The volume per atom of Li2Pd7Pt7 (C2) is to be brought to 15.133 Å³ (tolerance 0.020 Å³) by varying the biaxial strain in the (001) plane. Each run uses PET-OMat-S in UPET. Only the following settings are open for runs: 0, +0.5, +1 and +1.5 %.

Run 1, at 0 %, gives 15.001 Å³. With the value too low, +0.5 % is taken next, since stretching a crystal usually gives it more volume. Obtained: 15.087 Å³.

From a linear estimate through the last two points, the target lies at about +0.77 %. The nearest setting available is +1 %, which gives 15.174 Å³. The target 15.133 Å³ falls between the results of the neighbouring settings +0.5 % and +1 %. Neither is within tolerance. Best available: +1 %, 15.174 Å³. By linear interpolation the target would be reached near +0.76 %.

Below is a list of each run from first to last.

| strain (%) | volume per atom (Å³) |
|---|---|
| 0 | 15.001 |
| 0.5 | 15.087 |
| 1 | 15.174 |